**Screening crystals that contain bismuth for a given maximum zone-centre phonon frequency without LO shift**

This section identifies which of 10 crystals that contain bismuth reaches a maximum zone-centre phonon frequency without LO shift of 611.2 cm⁻¹ to within 20.0 cm⁻¹. Each candidate is calculated in turn with PBEsol in VASP.

Earlier calculations provide the mean nearest-neighbour distance of each candidate, listed as follows.

| candidate | structure | mean nearest-neighbour distance (Å) |
|---|---|---|
| Ta2PbBi2O9 | I4/mmm | 2.109 |
| GaInBiAs | Pmm2 | 2.612 |
| Bi4Te2Se | R-3m | 3.059 |
| AlBiO3 | cubic perovskite | 2.032 |
| Bi2SO2 | P-3m1 | 2.458 |
| Sc3BiO6 | R3 | 2.092 |
| LuBi2IO4 | P4/mmm | 2.415 |
| ScBiO3 | P4mm | 2.057 |
| MgHgBi | half-Heusler | 3.002 |
| SrBi2O6 | P-31m | 2.170 |

Earlier results for crystals that contain bismuth show that those with a larger mean nearest-neighbour distance mostly have a lower maximum zone-centre phonon frequency without LO shift. This guides the choice of candidates.

The first candidate is Bi4Te2Se, with a calculated maximum zone-centre phonon frequency without LO shift of 138.9 cm⁻¹. Being below the target, the result calls for a smaller mean nearest-neighbour distance. The next candidate, SrBi2O6 at 2.170 Å, gives 558.6 cm⁻¹. A straight line through the last two results puts the target at a mean nearest-neighbour distance of about 2.059 Å. Of the remaining candidates, ScBiO3 comes nearest (2.057 Å), and it gives 606.2 cm⁻¹. The search is thus complete after three runs, with this crystal as the result.